**Finding the biaxial strain in the (001) plane that gives IrMoO5 (Amm2) a target mean nearest-neighbour distance**

We want the mean nearest-neighbour distance of IrMoO5 (Amm2) to come to 1.8681 Å, give or take 0.0020 Å, and we look for the biaxial strain in the (001) plane that does this. Each run is a PBEsol calculation in VASP 6.6.1. We can only run the calculation at the following settings: -1.6, -0.8, 0, +0.8 and +1.6 %.

We begin with 0 %, which gives 1.8832 Å.

At this point the value is too high. Recall that stretching a crystal usually moves its atoms apart. Following this, we move to -0.8 %, which gives 1.8734 Å.

A straight line through the last two runs reaches the target at about -1.23 %. The nearest setting available is -1.6 %, and it gives 1.8639 Å.

Neither -1.6 % nor -0.8 % comes within the tolerance, although the target of 1.8681 Å lies between their results. The closest is -1.6 %, with 1.8639 Å. A straight line between the two results reaches 1.8681 Å at about -1.25 %.

All the runs above appear in the table below, in the order in which they were performed.

| strain (%) | mean nearest-neighbour distance (Å) |
|---|---|
| 0 | 1.8832 |
| -0.8 | 1.8734 |
| -1.6 | 1.8639 |